This entry searches 8 crystals of space group I-42d that contain oxygen for a band gap of 4.218 eV, allowing a deviation of 0.100 eV. Each candidate is calculated separately with LDA in GPAW. These calculations start from structures that had been relaxed with PBEsol. Known in advance for all candidates is the mean atomic mass, as listed here:

```
candidate  mean atomic mass (u)
Zn2SnO4                      45
Zn2SiO4                      32
Mg2GeO4                      26
Mg2SiO4                      20
Mg2TiO4                      23
GaAgO2                       52
ZnBeO2                       27
Mg2SnO4                      33
```

Within crystals of space group I-42d that contain oxygen, earlier calculations show that a smaller band gap mostly accompanies a higher mean atomic mass. Candidates are chosen with this in mind.

1. Starting with GaAgO2, one obtains a band gap of 0.000 eV.
2. Being too low, this result points to a crystal with a lower mean atomic mass. The choice falls on Mg2TiO4 (23 u), which yields 4.259 eV.

The calculation for Mg2TiO4 gives 4.259 eV, which satisfies the target of 4.218 eV. In all, two runs were made.